Choosing the biaxial strain in the (001) plane that gives NbW2Mo (P2/m) a target volume per atom

At which biaxial strain in the (001) plane does NbW2Mo (P2/m) reach a volume per atom of 16.49 Å³, within 0.03 Å³? This is answered with r2SCAN calculations in VASP. Only the settings -1, 0, +1 and +2 % are available for calculation.

A first calculation at 0 % gives 16.30 Å³. The last result was too low. The relevant physical fact is that stretching a crystal usually gives it more volume. Accordingly, +2 % was chosen next. This run gave 16.67 Å³. The last two runs, joined by a straight line, point to about +1.0 %. The closest available setting, +1 %, gives 16.48 Å³. This result matches the target of 16.49 Å³ within the tolerance. The search ends here, after three runs.